At which biaxial strain in the (001) plane does the Fermi velocity of Ti2Cd (I4/mmm) reach 3.01 ×10⁵ m/s, within 0.02 ×10⁵ m/s? Calculations with PBEsol in Elk 10.4.9 answer this. The calculations are limited to -0.8, 0, +0.8 and +1.6 %.

First result: 2.77 ×10⁵ m/s, at +0.8 %.

This falls short of the target, but a single run cannot show the direction. At -0.8 %, the second run yields 3.00 ×10⁵ m/s. The target, 3.01 ×10⁵ m/s, is met within tolerance, and the search ends.